For Hg5TeSeS3 (R3m), the biaxial strain in the (0001) plane is sought at which the mean nearest-neighbour distance comes to 2.579 Å (within 0.002 Å). Calculations with PBEsol in VASP were used for this. Apart from -4.5, -3, -1.5 and 0 %, no settings are accessible to the runs.

At 0 %, a value of 2.592 Å is obtained. The value so far is too high. Since stretching a crystal usually moves its atoms apart, the next run uses -1.5 %, which gives 2.579 Å. The target of 2.579 Å is thus met within tolerance, and the search stops here.